We look for the pressure at which the density of Li2TaNbO6 (Fm-3m) reaches 5.13 g/cm³, within 0.01 g/cm³, using MACE-MPA-0 in MACE. We can run at 0, 2.5, 5, 7.5 and 10 GPa only.

First, at 0 GPa: 5.06 g/cm³. So far the result is too low. Given that pressure raises the density, 5 GPa is the natural next step, and it gives 5.20 g/cm³. The linear estimate from the last two runs is about 2.5 GPa. At 2.5 GPa, the nearest setting available, the result is 5.13 g/cm³. That is close enough to the target of 5.13 g/cm³, and the search stops here.